Here is how I searched 14 films with (110) faces for an ionisation energy of 6.10 eV, to within 0.10 eV. Each candidate was calculated separately with PBE in PySCF. Before these calculations I had relaxed the crystal structures with PBEsol. From earlier calculations, the band gap of each candidate is already known:

| candidate | crystal structure | film | band gap (eV) |
|---|---|---|---|
| CdSe(110) | zinc blende | 10.7 Å | 1.4 |
| VGaS4(110) | Cmcm | 5.6 Å | 0.9 |
| ScIn2N3(110) | – | 11 Å, Sc at the surface | 0.6 |
| In2PN(110) | – | 8 Å, N at the surface | 0.2 |
| Pb3TeSe2(110) | I4/mmm | 6.2 Å | 1.0 |
| AlIn2N3(110) | – | 11 Å, Al at the surface | 0.3 |
| PbSe(110) | rock salt | 17.5 Å | 0.7 |
| AlP(110) | – | 12 Å, P at the surface | 1.3 |
| CdTe(110) | zinc blende | 11.6 Å | 1.4 |
| HgTe(110) | zinc blende | 13.8 Å | 0.4 |
| In2AsP(110) | – | 8 Å, As at the surface | 1.2 |
| In2BiP(110) | – | 8 Å, Bi at the surface | 0.2 |
| ZnSe(110) | zinc blende | 4.0 Å | 2.6 |
| ZnS(110) | zinc blende | 11.4 Å | 2.4 |

Earlier results for films with (110) faces show that those with a larger band gap mostly have a higher ionisation energy, so I used that to guide my choice. I began with HgTe(110) and found an ionisation energy of 4.45 eV. That was too low. I tried ZnS(110) next, with a band gap of 2.4 eV, which is larger, and found 6.05 eV. So this one fits, and I did not need to look further.